Setting the lattice parameter c of BeNi (CsCl type) by share of Be replaced by Al

For BeNi (CsCl type), which share of Be replaced by Al gives a lattice parameter c of 5.0131 Å within 0.0200 Å? Calculations with PBE in VASP 6.6.1 answer this. We can run at 0, 33.3, 66.7 and 100 % and at no other setting.

Run 1 at 66.7 % gives 4.8931 Å. The value is below target. To find the direction, we run at 33.3 %. Result: 4.7535 Å. A straight line through the last two runs reaches the target at about 95 %. The nearest available setting is 100 %. It gives 5.0115 Å. The target was 5.0131 Å. This result is within the tolerance, so the search stops.